We are looking for a maximum zone-centre phonon frequency without LO shift of 332.8 cm⁻¹, within 20.0 cm⁻¹, among 9 crystals of space group P-3m1. The maximum zone-centre phonon frequency without LO shift is calculated for one crystal at a time, with PET-OMAD-S+D3(BJ) in UPET 0.3.1.

We start from the volume per atom of the candidates, which earlier calculations provide:

```
candidate   volume per atom (Å³)
Hf2SN2                     13.60
YSc2N3                     11.87
Sc2Al3InN6                  9.72
AlInCu2O4                  11.50
MoTeSe                     20.74
Al2SeS                     21.87
BaNa2S2                    25.27
K2BaS2                     30.19
NiO2                        9.75
```

Earlier results for crystals of space group P-3m1 show that those with a larger volume per atom mostly have a lower maximum zone-centre phonon frequency without LO shift. We use this to guide the choice.

Starting with NiO2, we get 642.4 cm⁻¹. Too high a result points to a larger volume per atom, and MoTeSe, at 20.74 Å³, is calculated next, yielding 325.2 cm⁻¹. This crystal fits the target, and the search is done.